Runs with WC in SIESTA 5.4.2 are to find the pressure at which the lattice parameter a of GeSn4Te3S2 (I4mm) is 4.260 Å, within 0.002 Å. The settings are limited to 0, 0.5, 1 and 1.5 GPa.

Start at 0 GPa, giving 4.300 Å. So far the value is too high. It is known that pressure usually shortens the lattice parameters, so the next run uses 1 GPa and gives 4.272 Å. By a linear estimate the target lies at about 1.43 GPa. Next run at 1.5 GPa, the nearest setting: 4.260 Å. This is within tolerance, and the search ends after three runs.